**A target effective electron mass among crystals that contain niobium**

This search looks for an effective electron mass of 2.07 mₑ, within 0.08 mₑ, among 10 crystals that contain niobium. Each candidate is calculated in turn with r2SCAN in VASP. The crystal structures were relaxed beforehand with PBE.

Earlier calculations give the band gap of each candidate, as listed below.

| candidate | structure | band gap (eV) |
|---|---|---|
| CaNbCrPbO6 | F-43m | 1.566 |
| Na3NbO8 | I-42m | 3.267 |
| TaNbTl6Se8 | P-43m | 2.402 |
| NbGaO4 | Cmmm | 1.978 |
| NbTl3Se4 | I-43m | 2.367 |
| Li2NbAsO6 | R3 | 3.218 |
| CsLaNb2O7 | P4/mmm | 2.039 |
| LuNbO4 | P2_1 | 3.148 |
| Li2NbPO6 | R3 | 3.525 |
| K3NbO8 | I-42m | 3.266 |

In earlier results for crystals that contain niobium, a larger band gap usually accompanies a larger effective electron mass. Candidates are chosen with this in mind.

1. The first candidate is CsLaNb2O7. Its effective electron mass comes out as 0.55 mₑ.
2. Since the value is below the target, we try K3NbO8, with a larger band gap of 3.266 eV. This gives 2.67 mₑ.
3. A linear estimate from the last two results suggests a band gap near 2.919 eV. The closest remaining candidate is LuNbO4, with 3.148 eV. Its result is 2.06 mₑ.

This crystal is therefore the one sought, and the search ends.